# Solution sheet: strain along [010] under uniaxial stress and the mean nearest-neighbour distance of ScAlO3 (C2/m)

At which strain along [010] under uniaxial stress does the mean nearest-neighbour distance of ScAlO3 (C2/m) reach 1.920 Å, within 0.001 Å? Calculations with PBE in VASP 6.6.1 answer this. Runs are possible only at -3, -2, -1 and 0 %.

We begin at 0 % and get 1.928 Å. The current value is too high. Physics tells us that stretching a crystal usually moves its atoms apart. This points to -2 %, which gives 1.920 Å. This meets the target 1.920 Å. No further runs are needed.